### Finding the pressure that gives CoNiRuSi6 (Imm2) a wanted mean nearest-neighbour distance

The task in this entry is to find the pressure at which the mean nearest-neighbour distance of CoNiRuSi6 (Imm2) comes to 2.308 Å, with a tolerance of 0.002 Å. I use r2SCAN in VASP. For this question I am restricted to runs at 0, 3, 6 and 9 GPa.

At 0 GPa the result is 2.319 Å. Because pressure usually brings the atoms closer together, a value that is too high tells me which side to search. I choose 6 GPa and obtain 2.297 Å. The linear estimate through the last two points is 3.0 GPa. Taking the nearest available setting, 3 GPa, I obtain 2.307 Å. This is within the tolerance, so I stop here.